The aim is to find the biaxial strain in the (0001) plane at which the strain normal to the plane of GaP (R-3m) reaches 0.27 %, within 0.05 %. Calculations with r2SCAN in GPAW are used to answer this. Because the runs were restricted to -1.5, -0.75, +0.75 and +1.5 %, intermediate settings are not considered here.

Starting at −1.5 %, the calculation returns 0.53 %.

As the result is too high and a crystal that is stretched in a plane usually gets thinner across it, the search moves to −0.75 %. That run gives 0.26 %.

With this value inside the tolerance, no further runs are needed.

From interpolation between the runs, a value of exactly 0.27 % is expected at about −0.778 %.